The mean nearest-neighbour distance of YIn2N3 (C2/c) should come to 2.2804 Å, within 0.0020 Å. Calculations in VASP 6.6.1 with r2SCAN show at which biaxial strain in the (001) plane this happens. Runs are possible only at -4.5, -3, -1.5 and 0 %.

At 0 %, the first result is 2.3204 Å.

Because stretching a crystal usually moves its atoms apart, a value that is too high calls for a step toward −1.5 %. That run yields 2.3071 Å.

The linear estimate from the last two runs is about −4.5 %. We run at −4.5 %, the closest available setting, and get 2.2804 Å.

This lies within the tolerance, so the search ends after three runs.